Which of 13 crystals of space group R-3m that contain nitrogen has an effective electron mass of 0.218 mₑ within 0.010 mₑ? To answer this, candidates were calculated one after another using r2SCAN as implemented in the unnamed code. Each candidate's minimum direct gap is already known from earlier calculations, and the values are tabulated as follows.

```
candidate	minimum direct gap (eV)
Sc4GaN5	1.73
Y4InN5	1.58
LaY4N5	0.78
MgZn3C4N8	3.05
YSc4N5	1.17
Sc3AlN4	1.92
Si3Ge3N8	2.27
Y2ScInN4	1.86
Y2ScGaN4	1.80
GaIn4N5	0.73
MgSn3C4N8	2.17
HfGe5N8	1.39
YSc2Al2N5	1.84
```

Earlier results for crystals of space group R-3m that contain nitrogen show that those with a larger minimum direct gap mostly have a larger effective electron mass, and this trend was used to guide the choice of candidates.

We began with Sc4GaN5, obtaining an effective electron mass of 0.345 mₑ. This is too high, so a crystal with a smaller minimum direct gap was chosen next: YSc4N5, with a minimum direct gap of 1.17 eV. It gives 0.225 mₑ. This crystal meets the requirement, and no further candidates were examined.